# Locating the biaxial strain in the (10-10) plane that yields a desired strain normal to the plane for ZrB2 (P6/mmm)

Using VASP with PBEsol, we search for the biaxial strain in the (10-10) plane that brings the strain normal to the plane of ZrB2 (P6/mmm) to 0.232 % within 0.030 %. Calculations are available only at -1, -0.5, +0.5 and +1 %.

Starting from +0.5 %, the calculation gives -0.161 %. -0.5 % is chosen next because the value is too low and a crystal that is stretched in a plane usually gets thinner across it. This run gives 0.166 %. The change was in the right direction but too small. Moving further, to -1 %, yields 0.338 %. No available setting meets the tolerance. The target 0.232 % falls between the results for -1 % and -0.5 %, of which -0.5 % comes closest at 0.166 %, and a straight line between them reaches the target near -0.69 %.